We seek a crystal among 10 crystals of space group P4/mmm that contain nitrogen with a band gap of 1.23 eV, within 0.02 eV. The band gap is computed for one candidate at a time. The calculations use PBE0 in VASP. A separate relaxation with PBEsol gave the crystal structures.

The following table shows the mean atomic mass for each candidate. These values are known in advance.

| candidate | mean atomic mass (u) |
|---|---|
| Sr2CaSbN | 70 |
| Ga5InN6 | 46 |
| SrCa2SbN | 61 |
| Sr2CaBiN | 88 |
| ScInN2 | 47 |
| Sc4AlGaN6 | 30 |
| Sc5GaN6 | 32 |
| Sc3InN4 | 38 |
| SrCa2BiN | 78 |
| YSc5N6 | 33 |

Earlier results for crystals of space group P4/mmm that contain nitrogen show a pattern. Those with a higher mean atomic mass mostly have a smaller band gap. This guides the choice.

First candidate: YSc5N6, with a band gap of 1.53 eV. Too high. The next candidate needs a higher mean atomic mass. We take ScInN2, at 47 u. The result is 2.40 eV. The value for ScInN2 moved further from the target. The tendency with mean atomic mass does not hold here. The search proceeds. To lower the result, we selected a crystal with a higher mean atomic mass: Sr2CaBiN, at 88 u. Its calculation yields 1.22 eV. This matches the target of 1.23 eV. The crystal sought is found after three runs.